**Locating a crystal with a set ionisation energy among films that contain zinc**

Among 11 films that contain zinc, one with an ionisation energy of 6.6 eV (tolerance 0.1 eV) is sought. Candidates are calculated one by one using HSE06 in VASP 6.6.1. Relaxation of the structures had been done separately with PBEsol. For each candidate, the band gap from earlier calculations is as follows.

```
candidate           crystal structure                     film  band gap (eV)
ZnO(10-10)                   wurtzite                   11.2 Å            2.5
ZnCdTe2(110)                    I-42d                    8.9 Å            2.5
ZnHg2Te2S(010)                   Imm2                    8.8 Å            1.3
HgZnTe2(11-20)                   P3m1                    8.9 Å            2.0
ZnSiCS(11-20)                     R3m                    9.9 Å            1.9
Zn3Cd2Se2S3(11-20)                R3m                    6.0 Å            3.2
Zn3TeSe2(10-10)                     –  10 Å, Te at the surface            2.1
ZnTe(11-20)                    P6_422                    7.8 Å            1.3
ZnCd2SeS2(100)                   Imm2                    8.1 Å            2.8
Ca2ZnN2(110)                   I4/mmm                   10.0 Å            1.9
ZnBe3Se2S2(11-20)                 R3m                    9.0 Å            3.0
```

For films that contain zinc, earlier results link a larger band gap to a mostly higher ionisation energy. The next candidate is chosen on that basis. The first candidate is HgZnTe2(11-20). Its ionisation energy comes out as 5.7 eV. Too low. Moving to a larger band gap, ZnCd2SeS2(100) (2.8 eV) is calculated and yields 6.6 eV. That matches the target of 6.6 eV, so this crystal is the one sought. The search is complete after two runs.